Among 9 crystals of space group P4/mmm that contain sulfur, we seek one with a transverse speed of sound of 3.033 km/s within 0.040 km/s. The transverse speed of sound is calculated for one candidate at a time with PBE in GPAW 26.7.0. The following table gives the volume per atom of the candidates, taken from previous calculations.

| candidate | volume per atom (Å³) |
|---|---|
| Sr2SeS | 29.59 |
| Ge2SeS | 21.35 |
| Ba2SeS | 35.32 |
| Sn2TeS | 29.16 |
| Pb2SeS | 28.52 |
| K4SeS | 36.34 |
| YPbPS | 24.59 |
| Ca2SeS | 24.98 |
| TiPbSO2 | 15.72 |

Earlier results for crystals of space group P4/mmm that contain sulfur show that those with a larger volume per atom mostly have a lower transverse speed of sound. This tendency guides the choice of candidates. Calculation of the transverse speed of sound of Pb2SeS, the first candidate, gives 1.911 km/s. The result being too low, the search proceeds to TiPbSO2, whose volume per atom of 15.72 Å³ is smaller. It returns 3.092 km/s. This result is too high, so a crystal with a larger volume per atom is chosen next: Ge2SeS, with a volume per atom of 21.35 Å³. It gives 3.049 km/s. This crystal is therefore the one sought, and the search ends after three runs.